**Finding the pressure that gives OsO2 (rutile) a chosen basal-plane product of resistivity and mean free path**

In this part I wanted to find out at which pressure the basal-plane product of resistivity and mean free path of OsO2 (rutile) reaches 14.516 ×10⁻¹⁶ Ω m², within 0.020 ×10⁻¹⁶ Ω m². To answer this I ran calculations with PBEsol in the unnamed plane-wave code. Only 0, 5, 10 and 15 GPa could be used as settings in my runs.

For a starting point I chose 0 GPa. This gave 14.774 ×10⁻¹⁶ Ω m². Since I had started at one end of the range and the result was too high, I could only move in one direction. I chose 5 GPa next, and it gave 14.710 ×10⁻¹⁶ Ω m². The last step went the right way but not far enough, so I went further on to 10 GPa. This gave 14.513 ×10⁻¹⁶ Ω m². That is close enough to the target of 14.516 ×10⁻¹⁶ Ω m², and the search ended after three runs. Between the runs, the value should pass exactly 14.516 ×10⁻¹⁶ Ω m² at about 9.92 GPa, according to an interpolation.

Here are all the runs described above, in the order in which I carried them out.

| pressure (GPa) | basal-plane product of resistivity and mean free path (×10⁻¹⁶ Ω m²) |
|---|---|
| 0 | 14.774 |
| 5 | 14.710 |
| 10 | 14.513 |